For Ba2LaCu3O7 (Pmmm), the volume per atom is to be brought to 13.516 Å³, within 0.050 Å³, by choosing the pressure. Calculations with r2SCAN in VASP 6.6.1 at different settings settle the question. Calculations are available only at 0, 2.5, 5, 7.5 and 10 GPa, so the answer has to be chosen from among these settings.

The search opens with a run at 0 GPa, which gives 13.782 Å³. The result up to now is too high. It is known that pressure lowers the volume per atom, so the setting should be changed in that sense, and we therefore try 2.5 GPa, obtaining 13.517 Å³. This is within the tolerance, so the search ends here after two runs.